Target: elastic constant C44 of 18.66 GPa, tolerance 1.00 GPa, among 14 crystals of space group R3m that contain tellurium. Elastic constant C44 is computed per candidate, using PBEsol in the unnamed code.

For each candidate, volume per atom is already known from earlier calculations:

```
candidate    volume per atom (Å³)
Sn4Te3Se                     30.4
Mg2Zn2TeSe3                  25.7
Zn4TeSe3                     23.7
Cd3Hg2Te5                    34.3
CdPb3Te2Se2                  29.1
Mg4Zn3CdTe8                  31.4
ZnAlSbTe                     28.6
Cd5TeSeS3                    27.1
GaHgSbTe                     31.3
MgPb3Te2Se2                  28.9
Ge4TeSe3                     23.1
ZnCd4Te3Se2                  30.4
Zn4CdTeSe4                   24.5
MgHgTe2                      33.9
```

Guide for the selection: in earlier results for crystals of space group R3m that contain tellurium, volumes per atom and elastic constants C44 mostly move in opposite directions.

Zn4TeSe3 is run first and gives 23.64 GPa. Result too high. Next candidate Mg2Zn2TeSe3, volume per atom 25.7 Å³, larger than before. Result 14.91 GPa. Line through the last two results: volume per atom ≈ 24.8 Å³. Nearest candidate left is Zn4CdTeSe4 at 24.5 Å³. It gives 19.33 GPa. The result is close enough to 18.66 GPa, so this crystal is the one. Search finished.